**Density of TaNbW2 (Pmmm) as a function of biaxial strain in the (001) plane**

Aim: find the biaxial strain in the (001) plane at which TaNbW2 (Pmmm) has a density of 15.846 g/cm³, within 0.030 g/cm³. Method: vdW-DF-cx, run in SIESTA 5.4.2. The choice is restricted to -1.5, 0, +1.5 and +3 %.

A first run is made at 0 %. It gives 16.025 g/cm³. The value so far is too high. Since stretching a crystal usually lowers its density, the next setting is +3 %, on the side this points to. It gives 15.600 g/cm³. A straight line through the two latest points meets the target at roughly +1.3 %. Next is +1.5 %, the nearest available, giving 15.831 g/cm³. That meets the target of 15.846 g/cm³ within the tolerance, so no further runs are needed.